Using MACE-MPA-0 in MACE, the mean nearest-neighbour distance of HfTiN2 (P-6m2) is calculated at several values of the thickness of a film with (11-20) faces until it comes to 2.099 Å, within 0.003 Å. The available settings are 4.5, 6, 7.4 and 8.9 Å. Runs at other values are not possible.

At 7.4 Å the result is 2.087 Å. This is too low, and one run does not show which way to go, so a second run is made at 6 Å. It gives 2.048 Å. The value moved further from the target, so the next setting, 8.9 Å, lies on the other side. It gives 2.097 Å. Since this lies within the tolerance, the setting is accepted and the search ends.